# The volume per atom of NbC (rock salt) as a function of biaxial strain in the (111) plane

We want to find the biaxial strain in the (111) plane at which the volume per atom of NbC (rock salt) comes to 10.60 Å³, to within 0.03 Å³, and use PBEsol calculations in VASP 6.6.1 for this purpose. The calculations can only be run at the following settings: -4.5, -3, -1.5 and 0 %.

The search begins at -4.5 %, where the value is 10.38 Å³. Our current result is too low. We know from physics that stretching a crystal usually gives it more volume. This points to -3 % as the next setting, and the calculation gives 10.59 Å³. Since this lies within the tolerance, no further runs are needed. In total the search took two runs.